Screening crystals of space group Cm by minimum direct gap

This section describes a search over 10 crystals of space group Cm. The target is a minimum direct gap of 1.1 eV, with a tolerance of 0.1 eV, and each minimum direct gap is computed with LDA in CP2K, one candidate at a time. We took the structures as relaxed with PBE+D3(BJ) and did not relax them again.

The mean atomic mass is known beforehand for all candidates and is given in the following table.

| candidate | mean atomic mass (u) |
|---|---|
| Sc2Sb2Te3S3 | 81 |
| MgSn5O6 | 59 |
| Sb4Te4SeS | 111 |
| Ga3Te2Se | 91 |
| Ga3TeSe2 | 82 |
| Si3Ge3As2P4 | 48 |
| MoSeS | 69 |
| AsPN2Cl4 | 34 |
| SbPN2Cl4 | 40 |
| BiPN2Cl4 | 51 |

In crystals of space group Cm, as earlier results show, the minimum direct gap mostly decreases as the mean atomic mass becomes higher. This served as our guide in the search.

1. We start with AsPN2Cl4, which gives 2.8 eV.
2. Since the value is too high, the next choice is Ga3Te2Se, with a higher mean atomic mass of 91 u. Its result is 0.5 eV.
3. A linear estimate from the last two results gives a mean atomic mass of about 76 u. The closest remaining candidate is Sc2Sb2Te3S3, at 81 u. It gives 0.8 eV.
4. A straight-line estimate through the latest two results gives a mean atomic mass of about 71 u. Of the candidates not yet calculated, MoSeS lies nearest, at 69 u, and yields 1.4 eV.

It is worth recording how this search ended. The runs completed so far, read alongside the search rule, indicate that the crystal we are looking for should have a mean atomic mass between 69 u and 81 u. None of the remaining candidates lies in that window, so the search closes without a result. Of the crystals computed, MoSeS came closest, with 1.4 eV.